# Searching crystals of space group Amm2 for a chosen density

The question is which of 17 crystals of space group Amm2 reaches a density of 8.398 g/cm³, to within 0.400 g/cm³. Each candidate is calculated separately with PET-OMAD-S, using UPET 0.3.1.

For every candidate, the mean atomic mass is already known. It is listed in the table below.

| candidate | mean atomic mass (u) |
|---|---|
| In7Au4Sb | 142.8 |
| HfTaSi4 | 78.6 |
| Ga2B2PN3 | 29.3 |
| In4SiPbP4 | 81.8 |
| ReW3O12 | 58.1 |
| Cu3AgPt2 | 114.8 |
| Ta2NbCN2 | 82.5 |
| Ta2Nb3P5 | 79.5 |
| TaW3N4 | 98.6 |
| Ta3B2C | 96.1 |
| Al4Sb3P | 63.0 |
| HfTi3Si8 | 45.6 |
| NaCuCl2 | 39.4 |
| NaAgCl2 | 50.4 |
| TiAl4Mo | 42.0 |
| NaAuCl2 | 72.7 |
| Sr2Mg5Pt5 | 106.0 |

Among crystals of space group Amm2, a higher mean atomic mass mostly goes with a higher density, as earlier results show. We use this to choose among the candidates. The first candidate is Ta3B2C. Its density comes out as 13.501 g/cm³. Too high. Following the rule of thumb, we pick ReW3O12, with a lower mean atomic mass of 58.1 u. The result is 7.046 g/cm³. Linear estimate: a mean atomic mass of about 66.1 u. Nearest candidate left: Al4Sb3P, with 63.0 u. Result: 3.919 g/cm³. Here the rule of thumb fails. The result for Al4Sb3P moved away from the target, so the mean atomic mass is not the whole story. We keep searching. To raise the result, we choose a higher mean atomic mass. The candidate Ta2NbCN2 (82.5 u) gives 11.938 g/cm³. Linear estimate from the last two results: mean atomic mass about 73.9 u. The nearest remaining candidate, NaAuCl2 at 72.7 u, gives 5.607 g/cm³. From the last two results, a straight line points to a mean atomic mass near 77.0 u. HfTaSi4 is nearest among those left, with 78.6 u, and gives 8.582 g/cm³. This result is within the tolerance, so this is the crystal being sought.